### Search among crystals that contain boron for a target density

This search covers 10 crystals that contain boron. It looks for a density of 6.148 g/cm³, within 0.200 g/cm³. Each run is a PBEsol calculation in VASP for a single candidate. The candidates and their known mean atomic masses are as follows.

| candidate | mean atomic mass (u) |
|---|---|
| MgB2 (P6/mmm) | 15 |
| BaIr2B2 (I4/mmm) | 109 |
| ScInB2O6 (R-3) | 28 |
| Fe3NiB4 (Pm) | 34 |
| AlB3P4 (P3m1) | 23 |
| HfNb5B4 (P4/m) | 69 |
| LaVBN (P4/nmm) | 54 |
| Zr6SiSnB (P-6) | 78 |
| In4B4As3P5 (Pmm2) | 55 |
| B4P3N (Pmm2) | 19 |

Earlier results cover crystals that contain boron. Within this group, the density is mostly higher when the mean atomic mass is higher. This trend guides the next choice. Run 1: HfNb5B4. Result: 9.007 g/cm³. The value lies above the target. So the next candidate should have a lower mean atomic mass. Fe3NiB4 is chosen, at 34 u. Its result is 7.258 g/cm³. Too high. The next pick is B4P3N, whose mean atomic mass is lower, at 19 u. It gives 3.101 g/cm³. The last two results define a straight line. It reaches the target near a mean atomic mass of 30 u. ScInB2O6 is the nearest candidate left, at 28 u. It gives 4.499 g/cm³. Outcome: no crystal found. Range expected for the mean atomic mass: 28 u to 34 u. This range follows from the results so far and the search rule. No untried candidate lies within it. Closest result: 7.258 g/cm³, obtained for Fe3NiB4. Runs made in total: four runs.